Using SIESTA with LDA, the density is calculated for one candidate at a time, to find which of 9 crystals that contain sulfur has a value of 5.8 g/cm³, within 0.2 g/cm³.

The following table gives the mean atomic mass of all candidates, which is known beforehand.

| candidate | structure | mean atomic mass (u) |
|---|---|---|
| WTeS | P-6m2 | 114 |
| Na7LiS4 | P-43m | 25 |
| In2Pb3S6 | P3m1 | 95 |
| ZrHf2S6 | R-3 | 71 |
| Cd5Hg3SeS7 | P3m1 | 92 |
| MgHgS2 | R3m | 72 |
| ZrSeS2 | Pm | 59 |
| W4Se7S | Cm | 110 |
| SrS | rock salt | 60 |

Among crystals that contain sulfur, a higher mean atomic mass has mostly been found together with a higher density in earlier results, so this helped decide which candidate to try next.

Starting with ZrSeS2, the density comes out as 4.6 g/cm³.

This is too low, so the next candidate has a higher mean atomic mass: ZrHf2S6, with 71 u. It gives 5.7 g/cm³.

Since this lies within the tolerance, this crystal is the one being searched for.